For SnO2 (rutile), I searched for the biaxial strain in the (001) plane that sets its volume per atom to 12.37 Å³, within 0.02 Å³, using CHGNet 0.3.0 in the chgnet package. Only the following settings could be computed: -3, -2, -1 and 0 %.

The first calculation, at 0 %, comes out at 12.59 Å³.

So far the value was too high. It is well established that stretching a crystal usually gives it more volume, so the next setting to try was -1 %, and it gave 12.44 Å³.

I moved the right way but fell short, so next came -3 %, which gives 12.20 Å³.

Drawing a straight line through the last two results, I expect the target near -1.6 %. I ran the closest available setting, -2 %, and got 12.32 Å³.

In the end no setting did the job. -2 % and -1 % are neighbours in the range, and the target of 12.37 Å³ lies between their results, but neither lands within the tolerance. The closer of the two is -2 %, with 12.32 Å³. A straight line between them would reach the target at about -1.6 %.